We look for an ionisation energy of 5.7 eV, within 0.1 eV, among 10 films with (11-20) faces. Each candidate gets its own HSE06 calculation in VASP. All structures come from an earlier relaxation with r2SCAN. Earlier calculations give the band gap for each candidate. The values are listed below.

```json
[
  {"candidate": "ZnHg4Te5(11-20)", "crystal structure": "R3m", "film": "9.1 Å", "band gap (eV)": 1.5},
  {"candidate": "SrGaSiH(11-20)", "crystal structure": "P3m1", "film": "4.2 Å", "band gap (eV)": 1.1},
  {"candidate": "CdS(11-20)", "crystal structure": "wurtzite", "film": "10.3 Å", "band gap (eV)": 2.8},
  {"candidate": "Al4GaSb2As3(11-20)", "crystal structure": "R3m", "film": "8.3 Å", "band gap (eV)": 1.5},
  {"candidate": "BaSrO2(11-20)", "crystal structure": "P-6m2", "film": "9.1 Å", "band gap (eV)": 1.7},
  {"candidate": "Al2In2P3N(11-20)", "crystal structure": "P3m1", "film": "9.6 Å", "band gap (eV)": 1.6},
  {"candidate": "NaBiO3(11-20)", "crystal structure": "R-3", "film": "5.6 Å", "band gap (eV)": 2.5},
  {"candidate": "Ga2BAs3(11-20)", "crystal structure": "P3m1", "film": "7.7 Å", "band gap (eV)": 1.4},
  {"candidate": "Al2In3As3P2(11-20)", "crystal structure": "R3m", "film": "8.3 Å", "band gap (eV)": 2.0},
  {"candidate": "ZnMoN2(11-20)", "crystal structure": "P6_3/mmc", "film": "7.2 Å", "band gap (eV)": 0.7}
]
```

Earlier results for films with (11-20) faces show that a larger band gap mostly goes with a higher ionisation energy. This guides the choice among these candidates.

1. The search begins with NaBiO3(11-20). The result is 7.8 eV.
2. Too high. Next comes ZnHg4Te5(11-20), whose band gap is smaller at 1.5 eV. Its result is 5.4 eV.
3. A straight line through the two latest results hits the target at a band gap of roughly 1.6 eV. The best match left is Al2In2P3N(11-20) with 1.6 eV. Its value is 5.7 eV.

The result matches the target within the tolerance. The search ends with this crystal after three runs.